### Which share of Ge replaced by Si gives MgGeN2 (Pna2_1) the wanted band gap

The question for MgGeN2 (Pna2_1) is which share of Ge replaced by Si gives a band gap of 4.86 eV within 0.07 eV. Runs with HSE06@PBE in GPAW 26.7.0 settle it. Structures used here come from earlier relaxations with PBEsol. Calculations can be done at 0, 25, 50, 75 and 100 % only, which sets the resolution of the answer.

A first run at 0 % yields 4.09 eV. Run one was made at the edge of the available settings. Its value was too low, which leaves settings on one side only. Setting 50 % comes next and gives 4.86 eV. That meets the target of 4.86 eV within the tolerance. The search ends after two runs.